We want the share of Se replaced by S at which Na6ZnSe4 (P6_3mc) has a volume per atom of 22.64 Å³. A deviation of up to 0.10 Å³ is acceptable. The calculations use r2SCAN in VASP 6.6.1. Only the settings 0, 25, 50, 87.5 and 100 % are available for the calculations.

A first calculation at 0 % yields 24.12 Å³.

The first setting lies at the end of the range. Its value is too high. So the search continues on the one side that is left, with 25 %. This gives 23.45 Å³.

From the last two points, a straight line predicts the target at roughly 55 %. We choose 50 %, which is closest. The result is 22.57 Å³.

That is close enough to 22.64 Å³. No further run is needed.